## Finding the strain along [010] under uniaxial stress for a set density in TiTaNb2C4 (P2/m)

The task is to find the strain along [010] under uniaxial stress that brings the density of TiTaNb2C4 (P2/m) to 8.94 g/cm³, within 0.01 g/cm³. Each run uses PBEsol in the unnamed plane-wave code. Runs are possible at 0, +1.2, +2.4 and +3.6 % only.

Starting at +3.6 %, the calculation gives 8.78 g/cm³. The current value is too low. It is known that stretching a crystal usually lowers its density. This points the search to +1.2 %, and the run there gives 8.89 g/cm³. By a linear estimate from the last two runs, the target lies at about +0.1 %. At the nearest setting, 0 %, the result is 8.95 g/cm³. This meets the target of 8.94 g/cm³ within the tolerance, so no further run follows.